Using r2SCAN in VASP, we searched for the biaxial strain in the (010) plane giving a density of 5.82 g/cm³ for TiSiGe (P2/c), to within 0.02 g/cm³. Runs were possible only at -4.5, -3, -1.5 and 0 %.

At 0 %, the first result was 5.52 g/cm³. The value was too low. Since stretching a crystal usually lowers its density, the next run used -1.5 %, which gave 5.66 g/cm³.

A linear estimate from the last two runs put the target near -3.2 %, so we ran at -3 %, the closest setting available. It gave 5.81 g/cm³. This was within the tolerance, and the search ended after three runs.